Choice of share of Si replaced by Al for a target lattice parameter b in ZrTiSi2Ge2 (C2)

Problem: at which share of Si replaced by Al does the lattice parameter b of ZrTiSi2Ge2 (C2) reach 8.700 Å, within 0.001 Å? Calculations with PET-MAD-S 1.6 in UPET 0.3.1 answer this. The set of settings for which results can be obtained is limited to 0, 8.33, 12.5 and 25 %.

First run: 25 %, result 8.723 Å.

The first run, made at the end of the available range, gave too high a value. This leaves the settings on one side only. Of these, 8.33 % is next, and it yields 8.700 Å. This meets the target 8.700 Å within the tolerance. The search ends, having taken two runs.